Among 8 films that contain tellurium, we looked for one with an electron affinity of 4.174 eV, within 0.040 eV. The electron affinity was calculated with HSE06 in VASP, candidate by candidate. Before these calculations, the structures were relaxed with PBEsol. Earlier calculations gave the band gap of each candidate. The table lists them.

| candidate | crystal structure | film | band gap (eV) |
|---|---|---|---|
| SnPbTeS(11-20) | R3m | 6.5 Å | 0.688 |
| Mg5Zn5Te6S4(110) | – | 11 Å, S at the surface | 2.410 |
| LiSbTe2(11-20) | R-3m | 4.3 Å | 1.675 |
| InTlTe2(101) | I4/mcm | 5.4 Å | 1.506 |
| ZnTe(110) | zinc blende | 17.2 Å | 2.549 |
| Ge2TeSe(11-20) | R3m | 10.1 Å | 0.941 |
| Ge3SnTe4(010) | Cm | 6.3 Å | 0.650 |
| TeO2(001) | P4_32_12 | 5.6 Å | 2.195 |

Earlier results for films that contain tellurium showed a pattern. Those with a larger band gap mostly had a smaller electron affinity. This guided the choice.

A first calculation on LiSbTe2(11-20) gave an electron affinity of 3.258 eV.

Too low. The next candidate needed a smaller band gap. Ge3SnTe4(010) had 0.650 eV and gave 4.197 eV.

That was within the tolerance, so this crystal was the one sought. No more crystals were tried.